Identification of a crystal with a specified work function among sheets that contain niobium

Among 15 sheets that contain niobium, a crystal is sought whose work function is 4.906 eV, to within 0.040 eV. For this purpose the work function is calculated candidate by candidate with PBE+D3(BJ) using the unnamed code. From earlier calculations, the mean nearest-neighbour distance is known for each of the candidates. The table below gives these values.

| candidate | form | mean nearest-neighbour distance (Å) |
|---|---|---|
| NbWTe4 | 4 layers | 2.7323 |
| NbSnS4 | 4 layers | 2.4844 |
| NbSeS | 2 layers | 2.5110 |
| ScNb2InSe4S4 | single layer | 2.5050 |
| NbO2 | 2 layers | 2.0765 |
| NbVSnS6 | 2 layers | 2.4251 |
| NbSbS4 | 3 layers | 2.4814 |
| NbWSe4 | 3 layers | 2.5457 |
| NbWS4 | 2 layers | 2.4192 |
| NbW2Se2S4 | single layer | 2.4466 |
| NbMoSe4 | 4 layers | 2.5462 |
| NbSnSe2S2 | 2 layers | 2.5266 |
| NbFeSe4 | single layer | 2.4410 |
| NbWMo2S8 | single layer | 2.4083 |
| NbSe2 | 4 layers | 2.5963 |

Among sheets that contain niobium, earlier results indicate that the work function is mostly smaller where the mean nearest-neighbour distance is larger. The candidates are selected with this in mind.

The calculation is first performed for ScNb2InSe4S4, yielding a work function of 5.531 eV. A crystal with a larger mean nearest-neighbour distance is needed because the last value is too high. The choice falls on NbWTe4 (mean nearest-neighbour distance 2.7323 Å), which gives 4.914 eV. The result lies within the tolerance of the target, so this is the crystal that was looked for, and the search is concluded after two runs.